This example asks at which biaxial strain in the (001) plane the strain normal to the plane of CuAg2Sn (Pmm2) equals 2.682 %, to within 0.200 %. We answer it by calculations in VASP with PBE. Calculations are available only at the following settings: -2, -1, +1 and +2 %.

The first run, at -1 %, gives 1.210 %. The value so far is too low. Since a crystal that is stretched in a plane usually gets thinner across it, the next setting should lie on the side this indicates, so we try -2 %. It gives 2.688 %. This lies close enough to the target, and we stop here.